Our task is to find, among 9 crystals of space group Amm2 that contain oxygen, a crystal whose mean nearest-neighbour distance equals 1.989 Å within 0.010 Å. Calculations with PBE+U in SIESTA 5.4.2 are carried out for one candidate at a time. We have at our disposal the mean atomic mass of each candidate, listed in the table below.

```
candidate	mean atomic mass (u)
BaTiO3	46.6
HfGeO3	59.8
TiGeO3	33.7
Mg2CrSO8	21.7
PbTiO3	60.6
Zr2HfPb3O9	75.1
Ba2HfTiO6	59.7
Zr2SnPb3O9	71.1
ZrGeO3	42.4
```

For crystals of space group Amm2 that contain oxygen, earlier results indicate that the mean nearest-neighbour distance is mostly larger where the mean atomic mass is higher. The choice of candidate is guided accordingly. We begin with Zr2SnPb3O9, for which the calculation gives 2.145 Å. Too high a value calls for a lower mean atomic mass. The next candidate is Ba2HfTiO6, at 59.7 u, and it yields 2.176 Å. The result for Ba2HfTiO6 does not follow the expected tendency, moving away from the target. We conclude that the mean atomic mass is not all that counts and carry on. Since the value is too high, the next candidate should have a lower mean atomic mass. We choose ZrGeO3 (42.4 u), which gives 1.984 Å. The result matches the target of 1.989 Å within the tolerance, so this is the crystal we were looking for.